**Finding the biaxial strain in the (0001) plane at which CaMgC2O6 (R-3) reaches a target minimum optical phonon frequency**

Task: find the biaxial strain in the (0001) plane that gave CaMgC2O6 (R-3) a minimum optical phonon frequency of 128.50 cm⁻¹, to within 2.00 cm⁻¹. The calculations were done with PBEsol in VASP. Only -3.6, -2.4, -1.2 and 0 % were open to calculation, so the answer had to be chosen from among these values.

Starting at 0 %, we found 150.36 cm⁻¹. With the first run at the end of the available range and its result too high, every remaining candidate lay on one side. We took -1.2 % next and obtained 140.81 cm⁻¹. From the last two runs, a linear estimate put the target at about -2.7 %. The nearest setting we could use was -2.4 %. It gave 127.72 cm⁻¹. This fell within the tolerance, so the search was complete after three runs.